Selecting among crystals of space group I2_12_12_1 by band gap

Which of 13 crystals of space group I2_12_12_1 has a band gap of 1.70 eV, within 0.07 eV? To answer this, the candidates are calculated one at a time with PBE in GPAW 26.7.0. The geometry of each crystal was relaxed beforehand, using PBEsol.

The following table gives the mean atomic mass of every candidate. This property is known in advance.

| candidate | mean atomic mass (u) |
|---|---|
| BeGeTeC | 55.3 |
| ZnSnAsP | 72.5 |
| SiGeSnN4 | 39.4 |
| AlAgSeS | 61.5 |
| GaInSbP | 84.3 |
| SiGePbC | 80.0 |
| ZnSnBiP | 106.0 |
| GaAgTeSe | 96.0 |
| AlAgTeSe | 85.4 |
| ZnSnSbP | 84.2 |
| GeSeS | 61.2 |
| AlGaAsP | 50.7 |
| InCuPI | 84.1 |

Among crystals of space group I2_12_12_1, the mean atomic mass and the band gap mostly move in opposite directions. So a higher mean atomic mass points to a smaller band gap. This guides the next choice. First, BeGeTeC is calculated. The result is 0.00 eV. The result is too low. The next candidate is SiGeSnN4, with a lower mean atomic mass of 39.4 u. It gives 1.69 eV. So this crystal meets the target of 1.70 eV. The search stops.